### Finding a match for a specified minimum direct gap among crystals that contain lead

The goal was to identify which of 11 crystals that contain lead has a minimum direct gap of 1.622 eV to within 0.100 eV. For this purpose, the minimum direct gap was calculated with GLLB-SC in GPAW 26.7.0, one candidate after another. The structures entering the calculations were taken from an earlier relaxation with PBEsol.

The mean atomic mass of each candidate is already known and is listed in the following table.

```
candidate              mean atomic mass (u)
NbCoPb (half-Heusler)                   120
CdPbS2O6 (Pm)                            48
PbF2 (fluorite)                          82
BeCd2PbSe4 (Pmm2)                        95
SrTi2PbO6 (P4mm)                         49
ZrSnPb2O6 (P4mm)                         72
HgPb4SeS4 (Cm)                          124
Ti4Pb2O9F2 (C2/m)                        46
TaPb2AsO6 (Amm2)                         77
SnPb2TeSe2 (Imm2)                       136
PbBrF (P4/nmm)                          102
```

Earlier results for crystals that contain lead show that those with a higher mean atomic mass mostly have a smaller minimum direct gap, and this trend guided the choice among the candidates.

We began with BeCd2PbSe4, for which the calculation yields 2.035 eV.

This is above the target, so we turned to a crystal with a higher mean atomic mass, namely PbBrF (102 u), which gives 4.626 eV.

Against the rule of thumb, PbBrF yields a value further from the target, so the mean atomic mass alone cannot account for the trend. We continued with the candidates still left. As the value lies above the target, the search continued with HgPb4SeS4, which has a higher mean atomic mass of 124 u and gives 1.606 eV.

The crystal thus meets the target of 1.622 eV within the tolerance and is the one the search was aimed at.